### Data on MoSe2 (P6_3/mmc): biaxial strain in the (0001) plane and the resulting density

This section records a search for the biaxial strain in the (0001) plane that brings the density of MoSe2 (P6_3/mmc) to 7.09 g/cm³, with a tolerance of 0.01 g/cm³. All runs use PBE+D3(BJ) in GPAW. Calculations are available only at the following settings: 0, +0.5, +1 and +1.5 %.

The first setting tried is 0 %, and the value there is 7.14 g/cm³.

The next run uses +0.5 % and gives 7.09 g/cm³. This choice follows from the value so far being too high, since stretching a crystal usually lowers its density.

This is within the tolerance, and the search ends after two runs.